## The strain along [0001] under uniaxial stress at which Ga4Te3Se (P3m1) reaches a given band gap

To find the strain along [0001] under uniaxial stress at which Ga4Te3Se (P3m1) has a band gap of 0.930 eV (within 0.010 eV), calculations were run with r2SCAN+D3(BJ) using VASP. Within this data set, results can only be looked up at 0, +1, +2 and +3 %.

A first run is made at 0 %. It gives 0.727 eV. The first run used a setting at one end of the available range, and its value came out too low. Only settings on one side of it remain, so the next run uses +1 %. It gives 0.796 eV. From a straight line through the last two points, the target lies at about +2.9 %. The run at +3 %, which is closest to that, gives 0.924 eV. The result is within the tolerance, so the search stops here.